The question: at which pressure does the volume per atom of Al4CuRh (P4/mmm) reach 15.396 Å³, within 0.070 Å³? We answer it with PBEsol calculations in CP2K. The setting is limited to a fixed set. It can take 0, 3, 6, 9 and 12 GPa, and nothing in between.

Starting at 0 GPa gives 16.563 Å³. The value so far is too high. Since pressure lowers the volume per atom, the next setting is 6 GPa. It gives 15.746 Å³. A straight line through the last two runs reaches the target at about 8.6 GPa. The nearest available setting is 9 GPa. It gives 15.411 Å³. The result lies within the tolerance, so the search is over.